# Finding the thickness of a hydrogen-capped film with (110) faces that gives SiGe (zinc blende) a chosen electron affinity

For SiGe (zinc blende), we look for the thickness of a hydrogen-capped film with (110) faces at which the electron affinity equals 3.43 eV within 0.04 eV. Each run uses PBE in GPAW 26.7.0. Our calculations admit no settings other than 4, 9.9, 15.9 and 21.8 Å.

The search opens with a run at 15.9 Å. It yields 3.55 eV.

The value exceeds the target, and one point alone gives no direction. We therefore run at 21.8 Å and find 3.65 eV.

The last step goes the wrong way, so we turn to 4 Å, on the other side. It gives 2.88 eV.

With the target enclosed by the runs at 4 Å and 15.9 Å, we choose 9.9 Å in between. It yields 3.44 eV.

With this value inside the tolerance, the search stops. It takes four runs in all.